Progress on finding the strain along [001] under uniaxial stress that gives TaVSe4 (Cmmm) the wanted uniaxial stress

Our aim was to locate the strain along [001] under uniaxial stress at which TaVSe4 (Cmmm) has a uniaxial stress of 0.4 GPa, allowing a deviation of 0.1 GPa, and we did this through a series of PBE calculations in GPAW 26.7.0. The set of settings we were able to run comprises -1.5, -0.75, +0.75 and +1.5 % and nothing else.

Our starting point was −1.5 %, where the calculation gave −0.9 GPa.

Since more stretching needs more tensile stress, and the value found so far was too low, the search shifted to −0.75 %, where the result was −0.5 GPa.

A linear estimate from the latest two points places the target at roughly +0.94 %, and the run at the nearest setting, +0.75 %, returned 0.5 GPa.

That is close enough to the target of 0.4 GPa, and no further runs were needed.